The question here concerns Bi (R-3m): for what share of Bi replaced by Pb is its lattice parameter a equal to 4.5719 Å, within 0.0030 Å? I address it with PBE, as implemented in CP2K. Calculations are available only at the following settings: 0, 3.12, 6.25 and 12.5 %.

A first calculation at 12.5 % yields 4.5341 Å.
I began at one end of the range of settings, and the result there was too low. All remaining candidates lie on the opposite side, so the second run uses 6.25 %. It gives 4.5627 Å.
A linear estimate from the last two results places the target near 4.2 %. I therefore ran at 3.12 %, the closest setting available, which gives 4.5657 Å.
That step was in the right direction but too short. The next run, further on at 0 %, gives 4.5828 Å.
Between 0 % and 3.12 %, which are adjacent among the available settings, the result passes through 4.5719 Å, but neither setting gives a value within the tolerance. I therefore report 3.12 % as the closest, with 4.5657 Å. Linear interpolation places the target at about 2.0 %.

All of the runs discussed so far appear in the table that follows, in the order in which I performed them.

| share replaced (%) | a (Å) |
|---|---|
| 12.5 | 4.5341 |
| 6.25 | 4.5627 |
| 3.12 | 4.5657 |
| 0 | 4.5828 |